# Tuning the band gap of MgI2 (R-3m) by biaxial strain in the (0001) plane

The band gap of MgI2 (R-3m) should come to 4.231 eV, within 0.005 eV. I search over the biaxial strain in the (0001) plane, with mBJ in VASP. The geometries come from an earlier PBE+D3(BJ) relaxation. I have no settings other than -2.4, -1.6, -0.8 and 0 % to work with.

First run, at -2.4 %: 4.127 eV. I started at one end of the available settings and the value was too low. Every remaining setting lies on one side. With -1.6 % the value is 4.181 eV. Drawing a straight line through the last two results, I expect the target at about -0.86 %. At -0.8 %, the nearest setting, the result is 4.229 eV. That meets the target of 4.231 eV, and I end the search.